Search over biaxial strain in the (0001) plane for a target minimum direct gap of AlCuO2 (R-3m)

Calculations with PBEsol in FLEUR were used to find at which biaxial strain in the (0001) plane the minimum direct gap of AlCuO2 (R-3m) came to 2.444 eV, within 0.006 eV. The calculations could be set up only at the following settings: -3, -2, -1 and 0 %.

The first run, at 0 %, gave 2.516 eV. Because the first run had already used an extreme setting and its value was too high, the search could only move in one direction. The next run used -2 %, which gave 2.455 eV. The step had been in the right direction but too short. A run at -3 %, further along, gave 2.426 eV. Between the adjacent settings -3 % and -2 %, the result passed through 2.444 eV without either value landing within the tolerance. The recorded best was -2 %, with 2.455 eV. On a straight line between the two results, the target would be reached at about -2.4 %.